Of 15 crystals of three elements, the one whose density equals 3.35 g/cm³ to within 0.30 g/cm³ is to be identified. Calculations are done singly, with PBE using GPAW 26.7.0.

As a guide, the mean atomic mass of each candidate is tabulated below.

```
candidate  structure  mean atomic mass (u)
AlInCu          Amm2                 68.45
CoNiMo2         Pmmm                 77.38
TiMoSe2        P-3m1                 75.44
WMo7N8          P3m1                 60.47
YAlO3           Imma                 32.78
MgSc2C2        P-3m1                 27.65
SiGe3S8           C2                 41.87
Y2Hf2O7        Fd-3m                 58.80
Nb3VN4         Pm-3m                 48.21
Ti4GeC3        P-43m                 37.52
SnPb3Te4      P4/mmm                156.34
MnPdSb         I-4m2                 94.37
LiZn2Tl       I4/mmm                 85.52
ScNbO4         P-4m2                 33.64
Rb2BrCl       P4/mmm                 71.57
```

Earlier results for crystals of three elements show that those with a higher mean atomic mass mostly have a higher density. This trend guides the choice of candidates here.

First, SnPb3Te4 was calculated, giving 7.50 g/cm³. The value lies above the target. The next calculation was for MnPdSb, which has a lower mean atomic mass (94.37 u), and the result was 7.77 g/cm³. The result for MnPdSb moved away from the target, contrary to the rule of thumb. The mean atomic mass is evidently not the sole factor. The search continues. As the value is too high, the search moved to a lower mean atomic mass, choosing MgSc2C2 (27.65 u). The calculation gave 3.41 g/cm³. This identifies the crystal in question, and no further candidates were examined.